The task is to find, among 14 crystals with the Heusler structure, one whose density is 9.8 g/cm³ to within 0.2 g/cm³. Each candidate is calculated separately with PBEsol in GPAW. Each candidate's mean atomic mass is already available, as the table shows.

```
candidate  mean atomic mass (u)
Li2CdSi                    38.6
LiNi2Sn                    60.8
LiGaPd2                    72.4
LiIn2Rh                    84.9
Cs2BrCl                    95.3
SrCdHg2                   150.3
LiIn2Bi                   111.4
GaNi2Cu                    62.7
Mg2CdAu                    89.5
TiAlMo2                    66.7
KNa2Sb                     51.7
LiZn2Ag                    61.4
AlFe2Mo                    58.7
NaHg2Bi                   158.3
```

In crystals with the Heusler structure, as earlier results show, the density is mostly higher where the mean atomic mass is higher. This points to which candidate to take.

Our first choice is TiAlMo2, and its density is 7.3 g/cm³. The value falls short of the target, which points to a crystal with a higher mean atomic mass. Cs2BrCl has 95.3 u, and its calculation gives 4.4 g/cm³. This runs against the rule of thumb: Cs2BrCl takes us further from the target. Other factors besides the mean atomic mass play a part, so the search goes on. To bring the value up, we pick a crystal whose mean atomic mass is higher: NaHg2Bi, at 158.3 u. The result is 10.3 g/cm³. From a straight line through the two latest results, we expect the target near a mean atomic mass of 153.0 u. The nearest remaining candidate is SrCdHg2, with 150.3 u, which gives 9.9 g/cm³. This crystal meets the target of 9.8 g/cm³ within the tolerance, so it is the one we wanted.